Adjusting biaxial strain in the (001) plane to reach a chosen mean nearest-neighbour distance in KTaO3 (cubic perovskite)

Target: a mean nearest-neighbour distance of 2.100 Å for KTaO3 (cubic perovskite), within 0.003 Å. To get there, the biaxial strain in the (001) plane is changed and each run is calculated in VASP with PBEsol. Runs can be done only at -3.6, -2.4, -1.2 and 0 %.

First run at 0 %: 2.160 Å. So far the value is too high. Known from physics: stretching a crystal usually moves its atoms apart. Next run uses −2.4 % and gives 2.122 Å. On a linear estimate the target lies at about −3.8 %. The closest setting that can be run is −3.6 %: 2.102 Å. Target reached, and the search ends after three runs.

For reference, here is the full list of runs so far, oldest first.

```
strain (%)  mean nearest-neighbour distance (Å)
0                                         2.160
−2.4                                      2.122
−3.6                                      2.102
```